I wanted to find out which of 11 crystals of two elements had a longitudinal speed of sound of 9.22 km/s, within 0.20 km/s. The candidates were calculated one at a time with PBEsol in VASP.

From earlier calculations, the mean nearest-neighbour distance of every candidate was already known. These values are listed below.

<table>
<tr><th>candidate</th><th>mean nearest-neighbour distance (Å)</th></tr>
<tr><td>Ga4C3 (R-3m)</td><td>2.00</td></tr>
<tr><td>Si7C (P-4m2)</td><td>2.21</td></tr>
<tr><td>NiO (R-3m)</td><td>2.06</td></tr>
<tr><td>VB (rock salt)</td><td>2.12</td></tr>
<tr><td>Pt3Re (I4/mmm)</td><td>2.73</td></tr>
<tr><td>Mg3Ni (Cu3Au type)</td><td>2.90</td></tr>
<tr><td>TiS (NiAs type)</td><td>2.45</td></tr>
<tr><td>VP (NiAs type)</td><td>2.37</td></tr>
<tr><td>FeF2 (P4_2/mnm)</td><td>1.97</td></tr>
<tr><td>TaHg3 (Cu3Au type)</td><td>3.02</td></tr>
<tr><td>WSi (WC type)</td><td>2.51</td></tr>
</table>

Since earlier results for crystals of two elements mostly paired a larger mean nearest-neighbour distance with a lower longitudinal speed of sound, this was used to decide which candidate to try. The first calculation was for TiS, and the result was 7.95 km/s. To bring the value up, a candidate with a smaller mean nearest-neighbour distance was needed. The choice was Si7C, at 2.21 Å, and its result was 8.83 km/s. From a straight line through the last two results, the target corresponded to a mean nearest-neighbour distance of about 2.10 Å. Among the candidates left, VB was nearest at 2.12 Å. Its result was 9.18 km/s. The result was within the tolerance, so this crystal was the one looked for.